For Lu2Si2O7 (C2/m), the biaxial strain in the (100) plane is varied until the in-plane stress lies within 0.6 GPa of 6.1 GPa. The in-plane stress at each setting is calculated with PBEsol in the unnamed plane-wave code. Runs are available only at -3, -1.5, +1.5 and +3 %.

We begin at +1.5 % and obtain 3.1 GPa. The current value is too low, and more stretching needs more tensile stress. This points to +3 % as the next setting. It gives 6.3 GPa. The value falls inside the tolerance, and the search ends here. By interpolation between runs, a value of exactly 6.1 GPa corresponds to about +2.91 %.